We want to find the shear strain between [001] and [010] at which TiNbMo2 (C2/m) has a mean nearest-neighbour distance of 2.7037 Å, allowing 0.0020 Å either way. Each run is a calculation with PBE in the unnamed plane-wave code. Runs are available at 0, +1.5, +3 and +4.5 % and at no other settings.

A first calculation at +4.5 % yields 2.6916 Å. The value from the first run, made at the end of the range, is too low. The remaining settings all lie on one side, so +1.5 % comes next. It yields 2.7133 Å. A straight line through the last two runs reaches the target at about +2.8 %. The nearest available setting is +3 %, which gives 2.7024 Å. That is within the tolerance, and no further runs are needed.